The in-plane stress of SiO2 (rutile) depends on the biaxial strain in the (001) plane. We look for the biaxial strain in the (001) plane at which it equals −16.390 GPa, within 1.000 GPa. All runs use BKS in LAMMPS. The calculations are limited to the settings -2, -1, +1 and +2 %.

The first run is at +2 %. It gives 12.999 GPa. Physics helps here: more stretching needs more tensile stress. The current value is too high. So we move to +1 %. Its result is 6.963 GPa. From the last two points, a straight line predicts the target at roughly −2.9 %. We choose −2 %, which is closest. The result is −16.355 GPa. The value matches the target within the tolerance. The search is complete after three runs.